The aim here is to find the biaxial strain in the (0001) plane at which YB2 (P6/mmm) has a volume per atom of 11.878 Å³, give or take 0.030 Å³. Each run uses PBE in VASP 6.6.1. For this, the options are -3.6, -2.4, -1.2 and 0 %, with nothing outside that list.

The search opens with a run at −3.6 %. The result is 11.443 Å³. The value so far is too low. Since stretching a crystal usually gives it more volume, the next run uses −1.2 %, which gives 11.862 Å³. Close enough to 11.878 Å³, so no further runs are needed.